At which pressure does the lattice parameter b of B8AsPN6 (Pmm2) reach 12.13 Å, within 0.09 Å? Calculations with GFN1-xTB in tblite 0.8.0 answer this. The choice of setting is restricted to 0, 1.5, 3 and 4.5 GPa.

A first run at 0 GPa yields 12.38 Å. Because pressure usually shortens the lattice parameters, a value that is too high calls for a move to 3 GPa. That setting gives 11.60 Å. A straight line through the last two runs reaches the target at about 1.0 GPa. The nearest available setting, 1.5 GPa, gives 11.91 Å. The search ends without a match. Settings 0 GPa and 1.5 GPa are neighbours whose results bracket 12.13 Å, yet both fall outside the tolerance. Closest is 1.5 GPa, at 11.91 Å, and a straight line between the two results meets the target near 0.8 GPa.

The following table collects each run described, in chronological order.

| pressure (GPa) | b (Å) |
|---|---|
| 0 | 12.38 |
| 3 | 11.60 |
| 1.5 | 11.91 |